To find the biaxial strain in the (111) plane that brings the in-plane stress of InP (zinc blende) to 2.1 GPa (within 0.2 GPa), a series of PET-OMAD-S calculations was run in UPET. Only the following settings can be checked: -1.5, -0.75, +0.75 and +1.5 %.

At -1.5 %, the starting point, the result is -2.1 GPa.

At this stage the value is too low. Given that more stretching needs more tensile stress, +0.75 % is the setting to try. It returns 1.0 GPa.

From the last two points, a linear estimate places the target at about +1.55 %. The run at +1.5 %, the closest setting, returns 2.0 GPa.

The result meets the target (2.1 GPa) within tolerance. Search complete.